Finding the biaxial strain in the (010) plane that gives Al2Ga2InP5 (Imm2) the volume per atom I want

Which biaxial strain in the (010) plane brings the volume per atom of Al2Ga2InP5 (Imm2) to 20.135 Å³, within 0.050 Å³, can be answered with LDA calculations in VASP, and that is what was done here. The choice is restricted to -3.6, -2.4, -1.2 and 0 %, since those are the only settings at which runs can be made.

Starting at 0 %, the calculation yields 20.818 Å³.

At this point the result is too high. We know that stretching a crystal usually gives it more volume, so the search moves to -2.4 %, and that run gives 20.167 Å³. That meets the target within the tolerance, so we can stop here.